# Finding the biaxial strain in the (001) plane at which SrCaTi2O6 (I-42m) reaches a target minimum direct gap

Target: a minimum direct gap of 2.71 eV for SrCaTi2O6 (I-42m), within 0.01 eV. Setting to vary: biaxial strain in the (001) plane. Each value is calculated with r2SCAN+D3(BJ)-ATM in the unnamed plane-wave code. The setting is limited to a fixed set. It can take -3.6, -2.4, -1.2 and 0 %, and nothing in between.

The search begins at 0 %, where the value is 2.63 eV.
As the first run was made at an end of the range and fell short, there is just one direction left to explore. Trying -1.2 % gives 2.70 eV.
This meets the target of 2.71 eV. The search took two runs.